# Finding the biaxial strain in the (0001) plane that gives LiFe6Ge4 (R-3m) its target maximum atomic spin moment

The question for LiFe6Ge4 (R-3m) is at which biaxial strain in the (0001) plane its maximum atomic spin moment reaches 1.66 μB, within 0.01 μB. We are answering it with PBEsol calculations in VASP. The available settings are -1.5, -0.75, 0, +0.75 and +1.5 %, and nothing in between can be run.

We started at 0 % and got 1.63 μB. Too low so far. To see which way the value moves, we ran a second point at +0.75 % and got 1.66 μB. We are now within the tolerance of the target, so no further runs are needed. In total the search took two runs.